The density of ZrHfTiGeO8 (I-4) should reach 6.817 g/cm³ within 0.006 g/cm³. The strain along [001] under uniaxial stress is varied to find the point. Method: PET-MAD-S 1.6, program: UPET. Calculations can be done for -1.5, -0.75, 0, +0.75 and +1.5 % and for no other settings.

Run 1, at +0.75 %: 6.783 g/cm³.

Current value: too low. Since stretching a crystal usually lowers its density, the search moves toward 0 %. The run at 0 % gives 6.814 g/cm³.

The target was 6.817 g/cm³. This result is within the tolerance. No further runs are needed.